### Which biaxial strain in the (001) plane gives RuSi (CsCl type) the volume per atom we want?

For RuSi (CsCl type), which biaxial strain in the (001) plane gives a volume per atom of 13.01 Å³, within 0.03 Å³? I find out by running PBE calculations in Quantum ESPRESSO 7.5. Keep in mind that the calculations cover just -1, 0, +1 and +2 %. Values in between were not computed.

I start at 0 % and get 12.65 Å³.

With the value too low, I look at what we know: stretching a crystal usually gives it more volume. This points me to +1 %, and that run gives 12.83 Å³.

A straight line through the last two runs reaches the target at about +2.0 %. The nearest setting available is +2 %, and it gives 13.02 Å³.

That is close enough to 13.01 Å³, and the search ends.